## Tuning the band gap of MnS (I-4m2) through the biaxial strain in the (001) plane

To find the biaxial strain in the (001) plane at which MnS (I-4m2) attains a band gap of 1.910 eV, within 0.009 eV, we performed a series of r2SCAN+rVV10 calculations with VASP. Prior to these calculations, the crystal structures were relaxed with PBE. Since runs are possible only at -2, -1, 0, +1 and +2 %, the answer is restricted to these values.

At 0 %, the initial run gives 2.006 eV. The value is above the target, but a single point cannot reveal which way to move, so a further calculation at -1 % was performed. It gives 1.954 eV.

A straight line through the last two results reaches the target at about -1.8 %. The nearest available setting is -2 %, which gives 1.914 eV. The result is thus within the tolerance, and the search concluded after three runs in total.